Among 14 crystals that contain sulfur, we look for one with a Young's modulus of 139 GPa, within 2 GPa, calculating each candidate separately with PET-MAD-S 1.6+D3(BJ) in UPET.

Earlier calculations give the volume per atom for every candidate, as shown in the table.

```
candidate         volume per atom (Å³)
Cd4Te2SeS (Pmm2)                30.441
Ca4Se3S (Pm-3m)                 24.970
W2Mo2Te5S3 (Pm)                 23.055
Al4Te2SeS (P3m1)                26.974
Ga2SeS (Cm)                     22.856
Cu2WSe2S2 (Fmm2)                22.221
Ca2ZrHfS6 (R3)                  23.289
CaHfS3 (R32)                    23.074
MgScS2I (I-4m2)                 26.376
TiMo3Se2S6 (Cm)                 18.700
Zn3HgS4 (P3m1)                  20.736
InS (Pnnm)                      23.860
Mg5Se2S3 (R3m)                  23.721
W3MoS2O6 (Cm)                   13.279
```

The choice here is guided by earlier results for crystals that contain sulfur: a larger volume per atom mostly comes with a lower Young's modulus. For Cd4Te2SeS, the first candidate, the calculated Young's modulus is 37 GPa. Since the value is too low, we turn to TiMo3Se2S6, with a smaller volume per atom of 18.700 Å³. The result is 67 GPa. Too low. A smaller volume per atom should help, so W3MoS2O6 (13.279 Å³) comes next and yields 138 GPa. With this result, the search has found its crystal after three runs.